Target for this search: a minimum optical phonon frequency of 31.8 cm⁻¹, within 2.0 cm⁻¹, among 12 crystals of space group Pm. Candidates are calculated in turn with SevenNet-0 in SevenNet 0.13.0. Listed here is bulk modulus for the candidates, as found in earlier calculations.

```json
[
  {"candidate": "Co3Ni3Pt2", "bulk modulus (GPa)": 261.96},
  {"candidate": "PtIrSiGe", "bulk modulus (GPa)": 140.34},
  {"candidate": "MgCuO2", "bulk modulus (GPa)": 98.59},
  {"candidate": "Co3Ni4PtSi4", "bulk modulus (GPa)": 189.81},
  {"candidate": "NiPdRu2Si4", "bulk modulus (GPa)": 180.02},
  {"candidate": "Lu3InO6", "bulk modulus (GPa)": 145.25},
  {"candidate": "Fe3NiB4", "bulk modulus (GPa)": 251.65},
  {"candidate": "Mg3Zn2CdTe6", "bulk modulus (GPa)": 36.21},
  {"candidate": "HfTiNb2O8", "bulk modulus (GPa)": 198.94},
  {"candidate": "AlGaSbAs", "bulk modulus (GPa)": 48.99},
  {"candidate": "Ga3In3SbAs5", "bulk modulus (GPa)": 45.16},
  {"candidate": "Cd4Hg4SeS7", "bulk modulus (GPa)": 48.74}
]
```

Earlier results for crystals of space group Pm show that those with a higher bulk modulus mostly have a higher minimum optical phonon frequency. This guides the choice among the candidates. Starting with NiPdRu2Si4, the calculation gives 90.7 cm⁻¹. Since the result is too high, Mg3Zn2CdTe6 is chosen next for its lower bulk modulus of 36.21 GPa, and it gives 32.0 cm⁻¹. With this result the crystal that was looked for has been found.